The aim is to set the strain along [0001] under uniaxial stress so that ZnS (P6_3mc) reaches a band gap of 3.206 eV, to within 0.008 eV. Calculations with LAK in VASP 6.6.1 are used for this. The geometries come from an earlier relaxation with PBEsol. The available settings are -1, 0, +1 and +2 %. No others can be run.

The first run is at 0 %. It gives 3.342 eV.

That is too high. One run cannot show which way to go, so we try a second setting, at +1 %. It gives 3.279 eV.

A straight line through the last two runs reaches the target at about +2.2 %. The nearest setting available is +2 %. It gives 3.208 eV.

This meets the target of 3.206 eV. We stop here.